The target is an effective electron mass of 0.250 mₑ, within 0.010 mₑ. There are 15 crystals that contain aluminium to choose from. Candidates are calculated one by one, using PBE in VASP.

For each candidate, the band gap has already been calculated. The values are collected below.

| candidate | band gap (eV) |
|---|---|
| La2YAl3O9 (P-3m1) | 3.23 |
| Al2CuAgSe4 (I-4) | 0.86 |
| BeAlGaO4 (P2_1/m) | 3.35 |
| AlTlH4 (C2/c) | 1.20 |
| AlAgO2 (R3m) | 1.07 |
| Al2GaIn2As4P (Cm) | 0.52 |
| Sc2AlGa2N5 (I4mm) | 0.38 |
| Zn6AlGa3O12 (Pm) | 1.04 |
| Al6PN5 (Cm) | 0.60 |
| Sc4Al2InN7 (R3m) | 0.81 |
| Al2GaInO6 (P-6m2) | 1.86 |
| YAlIn2N4 (Cm) | 0.67 |
| Li3AlGa2O6 (P31m) | 1.02 |
| Al3As2P (P3m1) | 1.42 |
| Y2AlIn2N5 (Imm2) | 1.32 |

Earlier results for crystals that contain aluminium show a trend. Those with a larger band gap mostly have a larger effective electron mass. This guides the choice.

1. Start with BeAlGaO4. The calculation gives 0.413 mₑ.
2. That is too high. So the next crystal should have a smaller band gap. The choice is Al2GaInO6, with a band gap of 1.86 eV. It gives 0.252 mₑ.

That is close enough to 0.250 mₑ. So this crystal is the answer. It took two runs.